The task is to locate the biaxial strain in the (11-20) plane at which Zn5CdTe5Se (P3m1) reaches a density of 5.56 g/cm³, with a tolerance of 0.01 g/cm³. Calculations were done with PBEsol in the unnamed code. Only the following settings can be checked: 0, +0.8, +1.6 and +2.4 %.

Starting at +1.6 % yields 5.62 g/cm³.

Current result: too high. It is known that stretching a crystal usually lowers its density. That points to +2.4 %, which gives 5.56 g/cm³.

This lies within tolerance of the target of 5.56 g/cm³, and the search ends after two runs.